### Dependence of the lattice thermal conductivity at 300 K of GaAlN2 (P3m1) on biaxial strain in the (0001) plane

Target: lattice thermal conductivity at 300 K of GaAlN2 (P3m1) equal to 116.94 W/(m K) ± 2.00 W/(m K), varying the biaxial strain in the (0001) plane. Method: PET-OMAD-S, run in UPET. The set of permitted settings is restricted to 0, +1, +2 and +3 %.

Starting at 0 %, the result is 165.49 W/(m K).
With +2 %, the next run gives 135.91 W/(m K). This setting was chosen because the first run, made at the outermost available setting, gave a value above the target, which leaves settings on one side only.
Assuming a straight line through the last two results, the target lies near +3.3 %. The run is made at the closest available setting, +3 %, and gives 115.84 W/(m K).
The deviation from 116.94 W/(m K) is within the tolerance. The search is complete after three runs.